Sought: one of 10 crystals that contain sodium with a formation energy of -1.95 eV/atom, within 0.07 eV/atom. Candidates are calculated one at a time with PBEsol in VASP 6.6.1. The mean nearest-neighbour distance of each candidate, known from earlier calculations, is listed below.

\begin{tabular}{lr}
\hline
candidate & mean nearest-neighbour distance (Å) \\
\hline
Na3Bi (Fm-3m) & 3.29 \\
Na3BSe2S (Cc) & 2.31 \\
Na4Mn4As3P (P4mm) & 2.63 \\
Na3Li2F5 (I4/mmm) & 2.05 \\
NaMgBi (P4/nmm) & 3.05 \\
Na4I3F (Pm-3m) & 3.09 \\
NaAlSi (P4/nmm) & 2.75 \\
KNa2AuO2 (I4mm) & 2.20 \\
Na3VSe4 (I-43m) & 2.54 \\
K2NaP (P6\_3mc) & 3.03 \\
\hline
\end{tabular}

Within crystals that contain sodium, earlier results show mean nearest-neighbour distance and formation energy mostly rising together, a larger mean nearest-neighbour distance with a higher formation energy. This guides the search. For NaMgBi, the first candidate, the formation energy is -0.41 eV/atom. This is too high, so the next candidate has a smaller mean nearest-neighbour distance: Na3BSe2S, with 2.31 Å. It gives -0.83 eV/atom. The value lies above the target, so Na3Li2F5 is chosen for its smaller mean nearest-neighbour distance, 2.05 Å. It yields -2.78 eV/atom. Drawing a straight line through the two most recent results points to a mean nearest-neighbour distance of roughly 2.16 Å. Among the candidates left, KNa2AuO2 lies closest, at 2.20 Å, and its calculation returned -1.09 eV/atom. No candidate was found for the target of -1.95 eV/atom. The expected mean nearest-neighbour distance lies between 2.05 Å and 2.20 Å, as set by the results and the search rule, and no untried candidate has a value there. Na3Li2F5 came closest, with -2.78 eV/atom.